Picking one of the crystals of space group P3m1 that contain tellurium by its density of states near the Fermi level

To find which of 8 crystals of space group P3m1 that contain tellurium had a density of states near the Fermi level of 0.44 states/eV per atom (tolerance 0.03 states/eV per atom), I calculated the density of states near the Fermi level candidate by candidate using VASP 6.6.1 with PBE+rVV10L. I started from the volume per atom values that earlier calculations had produced for the candidates:

| candidate | volume per atom (Å³) |
|---|---|
| IrTeO | 17.00 |
| PtSnTe4 | 28.58 |
| TiTeO | 18.91 |
| TiWTe2Se2 | 23.85 |
| ReWTe2Se2 | 22.76 |
| Nb2Te3Se | 25.79 |
| GaGe2SbTe5 | 28.34 |
| TaWTe2Se2 | 23.87 |

I relied on a trend seen in earlier results for crystals of space group P3m1 that contain tellurium: a larger volume per atom mostly came with a lower density of states near the Fermi level.

I started with IrTeO, which gave 1.07 states/eV per atom. That was too high, so I took a crystal with a larger volume per atom next: Nb2Te3Se, with a volume per atom of 25.79 Å³. It gave 1.06 states/eV per atom. Since the value was too high, I went for PtSnTe4, with a larger volume per atom of 28.58 Å³. It came out at 0.44 states/eV per atom. With this crystal inside the tolerance, the search was complete after three runs.